We search 10 crystals of space group R-3m for a volume per atom of 13.91 Å³, within 0.20 Å³, using PBEsol calculations in Quantum ESPRESSO, one candidate after another.

The following table gives the mean atomic mass, which is known in advance for all candidates:

| candidate | mean atomic mass (u) |
|---|---|
| Nb4C3 | 58.24 |
| Ti2AsC | 45.67 |
| Zr2SN | 57.13 |
| Li2MgMnPd4 | 64.85 |
| ZrV4N5 | 36.50 |
| Hf5P4C | 102.84 |
| Zn3Au | 98.28 |
| Ba2ZnB2O6 | 41.60 |
| AlIn3N4 | 53.43 |
| TiPdSi4 | 44.44 |

Among crystals of space group R-3m, earlier results show that a higher mean atomic mass mostly goes with a larger volume per atom. We use this to choose the next candidate. The search begins with Ti2AsC, whose volume per atom is 13.11 Å³. The result is too low, so the search moves to a higher mean atomic mass. For AlIn3N4, with 53.43 u, the value is 11.45 Å³. The result for AlIn3N4 moved away from the target, against the rule of thumb, so mean atomic mass is not all that counts. The search goes on. Since the result is too low, we pick a crystal with a higher mean atomic mass, namely Li2MgMnPd4 (64.85 u), and get 13.89 Å³. This crystal matches the target of 13.91 Å³ within the tolerance, so it is the one we were looking for.